My question here is simple: what strain along [0001] under uniaxial stress brings the volume per atom of Co3Cu2 (P-3m1) to 10.789 Å³, give or take 0.010 Å³? To find out, I ran PBEsol calculations in VASP. The settings available to me were limited to 0, +1.2, +2.4 and +3.6 %.

I started at 0 % and got 10.724 Å³. So far the value was too low. It is well established that stretching a crystal usually gives it more volume, so the next setting to try was +1.2 %, and it gave 10.796 Å³. That is close enough to the target of 10.789 Å³, so the search ends after two runs. Interpolated between the runs, the point of exactly 10.789 Å³ comes at about +1.08 %.